Which of these 12 crystals of space group Fm-3m has a formation energy of -2.2774 eV/atom, within 0.0800 eV/atom? To find out, we calculate the formation energy candidate by candidate, with PBE in Quantum ESPRESSO. Earlier calculations provide the mean nearest-neighbour distance of every candidate, which we collect here.

| candidate | mean nearest-neighbour distance (Å) |
|---|---|
| K2NiF6 | 2.06 |
| Cs2InBiBr6 | 3.18 |
| Y2AlRuO6 | 2.03 |
| Ba3Ca | 4.21 |
| RbKCo2F6 | 2.24 |
| BiF3 | 2.50 |
| Cs2AuPtH6 | 2.08 |
| Rb2HfCl6 | 2.74 |
| Rb2SnBr6 | 2.93 |
| Rb2SnCl6 | 2.75 |
| LaH3 | 2.41 |
| Rb2SnI6 | 3.19 |

Earlier results for crystals of space group Fm-3m show that those with a larger mean nearest-neighbour distance mostly have a higher formation energy. We use this to guide the choice of candidates. The first candidate is Cs2InBiBr6, and its formation energy comes out as -1.3028 eV/atom. Since the value is too high, the next candidate should have a smaller mean nearest-neighbour distance. We take LaH3, with 2.41 Å, which gives -0.5831 eV/atom. For LaH3, the value went the wrong way, contrary to the rule of thumb. The mean nearest-neighbour distance evidently does not decide everything, and the search goes on. Since the value is too high, the next candidate should have a smaller mean nearest-neighbour distance. We take Y2AlRuO6, with 2.03 Å, which gives -2.4272 eV/atom. A linear estimate gives a mean nearest-neighbour distance of about 2.06 Å. Among the remaining candidates, K2NiF6 comes closest at 2.06 Å. It gives -2.2291 eV/atom. This crystal is the one we were looking for, so the search ends here.